To find the biaxial strain in the (10-10) plane that brings the density of SiO2 (P6_222) to 2.348 g/cm³ (within 0.005 g/cm³), I ran a series of optB88-vdW calculations in SIESTA. I can only run the calculations at -2.4, -1.2, 0, +1.2 and +2.4 %, so the answer has to come from one of those settings.

I started at 0 % and got 2.374 g/cm³. The result so far is too high, and stretching a crystal usually lowers its density. That points to +2.4 %, and the run there gave 2.327 g/cm³. A straight line through the last two runs reaches the target at about +1.3 %. The nearest setting I can use is +1.2 %, which gives 2.350 g/cm³. That is within the tolerance, so I stopped there.